The density of crystals of space group P4/mmm that contain silicon and the search for a target value

Which of 12 crystals of space group P4/mmm that contain silicon has a density of 2.48 g/cm³, within 0.10 g/cm³? This is found by calculations with PBE in the unnamed code, one candidate at a time. The table below gives the known mean atomic mass of every candidate.

| candidate | mean atomic mass (u) |
|---|---|
| SiB5 | 13.7 |
| MgSi | 26.2 |
| Ta2Si4B | 69.3 |
| CuSi3B | 31.7 |
| Zn2SiN | 43.2 |
| AgSi2 | 54.7 |
| Si4S | 28.9 |
| NaMg2Si2 | 25.6 |
| Al2Si | 27.3 |
| VSi | 39.5 |
| BaGaSiCl | 67.6 |
| KSiH | 22.7 |

Among crystals of space group P4/mmm that contain silicon, a higher mean atomic mass has mostly been found together with a higher density. The choice of candidates is guided by this. The first candidate is Zn2SiN. Its density comes out as 3.12 g/cm³. The value is too high. The next candidate, VSi, has a lower mean atomic mass (39.5 u). For it, 5.11 g/cm³ is obtained. For VSi, the value moved the wrong way. The mean atomic mass is therefore not the only factor. The search goes on. To bring the value down, a lower mean atomic mass was needed. SiB5, at 13.7 u, was calculated and returned 2.35 g/cm³. The value is too low. The next candidate, KSiH, has a higher mean atomic mass (22.7 u). For it, 2.12 g/cm³ is obtained. The result for KSiH does not follow the rule of thumb. It is further from the target. More than the mean atomic mass must matter. The search continues. Since the value is too low, I move to Al2Si, whose mean atomic mass is higher at 27.3 u. The result is 2.49 g/cm³. The target of 2.48 g/cm³ is met by this crystal. The search stops here.